The task is to find, among 11 sheets that contain bromine, one with an ionisation energy of 6.046 eV, within 0.050 eV. Candidates are calculated one by one with rVV10 in the unnamed code. From earlier calculations, the band gap is known for every candidate. It is listed below.

```
candidate           form  band gap (eV)
Ge2BrN          2 layers           1.05
GeSnI2Br2       3 layers           1.59
BiBrO           2 layers           2.11
MoTe4Br     single layer           1.01
NbBr2O          2 layers           0.82
InBiI2Br4   single layer           2.09
GePbI2Br2   single layer           2.00
PbBr2           3 layers           2.41
MnNiBr2Cl2  single layer           0.25
NiBr2           2 layers           0.73
CrSBr       single layer           0.61
```

For sheets that contain bromine, a larger band gap mostly goes with a higher ionisation energy. We use this to pick the next candidate. NbBr2O is calculated first. It gives 5.829 eV. The value falls short. The choice moves to a larger band gap: Ge2BrN, at 1.05 eV. It gives 5.659 eV. The result for Ge2BrN moved away from the target. This goes against the rule of thumb. So the band gap is not all that counts. The search goes on. Since the result is too low, the next candidate has a larger band gap. This is GeSnI2Br2, with 1.59 eV. Its result: 6.042 eV. The tolerance is met, so this is the crystal we wanted.